I want to find the share of In replaced by Al at which GaInSbAs (P2) has a lattice parameter b of 4.2709 Å, to within 0.0070 Å. The runs use PBEsol in VASP 6.6.1. The calculations can be set up at 0, 33.3, 66.7 and 100 %, and at no other settings.

The run at 66.7 % comes out at 4.2223 Å. That is lower than wanted. A second run at 33.3 %, to find the direction, gives 4.2721 Å. This meets the target of 4.2709 Å within the tolerance, which ends the search. Between the runs, an interpolation puts the exact value of 4.2709 Å at about 34.1 %.